Calculations with PBE in GPAW are used to find the biaxial strain in the (110) plane at which LaIn2Sn (P4/mmm) has a mean nearest-neighbour distance of 3.3197 Å. A deviation of up to 0.0020 Å is accepted. A run can be set up at 0, +0.5, +1 and +1.5 %, but not at any other setting.

At +0.5 %, the first value is 3.3267 Å.

That is too high. One run does not show which way to go, so a second run is made at +1 %. It gives 3.3158 Å. Both +0.5 % and +1 % fall outside the tolerance, although the target of 3.3197 Å lies between their results. They are neighbours, so no setting remains between them. The nearest result is that of +1 %, 3.3158 Å. A straight line through the two results meets the target near +0.82 %.